## Finding a crystal with a chosen degree of spin polarisation near the Fermi level among crystals that contain titanium

Problem: among 12 crystals that contain titanium, find one with a degree of spin polarisation near the Fermi level within 3.00 % of 21.29 %. Method: PBEsol, in VASP 6.6.1, calculating one candidate after another.

From earlier calculations we already know the mean nearest-neighbour distance of every candidate. These values are collected in the following table.

| candidate | structure | mean nearest-neighbour distance (Å) |
|---|---|---|
| TiAlInP3 | P3m1 | 2.410 |
| TiAg3 | P6_3/mmc | 2.840 |
| CaTi3O6 | P4/mmm | 2.057 |
| Ce2TiAlO6 | P4/mmm | 2.044 |
| GdTiGe | I4/mmm | 2.805 |
| TiNbCu4 | F-43m | 2.553 |
| TiV2RuO6 | R3 | 1.954 |
| TiCo2Ag | P4/mmm | 2.575 |
| TiAlAg6 | Pmm2 | 2.788 |
| Hf2TiVN4 | I4/mmm | 2.167 |
| TiTaCoRu | Pmmm | 2.630 |
| TiNi4Mo | F-43m | 2.463 |

Among crystals that contain titanium, a larger mean nearest-neighbour distance mostly goes with a lower degree of spin polarisation near the Fermi level, according to earlier results. This helps us choose the next candidate.

The first candidate is TiV2RuO6, and its degree of spin polarisation near the Fermi level comes out as 72.32 %. The result is above the target. The next candidate should have a larger mean nearest-neighbour distance, so we take TiAlInP3 (2.410 Å) and obtain 45.75 %. From a straight line through the last two results we estimate a mean nearest-neighbour distance of 2.830 Å. The nearest candidate left is TiAg3, with 2.840 Å, giving 23.16 %. The result fits the target of 21.29 %, so this is the crystal we wanted. In all, the search took three runs.